Using the unnamed code with r2SCAN+D3(BJ)+SOC, a series of runs is made to locate the share of Se replaced by S at which the density of CdCu2SnSe4 (I-42m) matches 5.369 g/cm³ to within 0.050 g/cm³. The available runs are restricted to 0, 25, 50, 75 and 100 %.

Starting at 25 % yields 5.600 g/cm³. The value is too high. With only one point there is no indication of direction, so a second run follows at 0 %, giving 5.801 g/cm³. A straight line through the last two runs reaches the target at about 54 %. The nearest available setting is 50 %, which gives 5.374 g/cm³. With this the target of 5.369 g/cm³ is met to within tolerance, and no further runs are needed.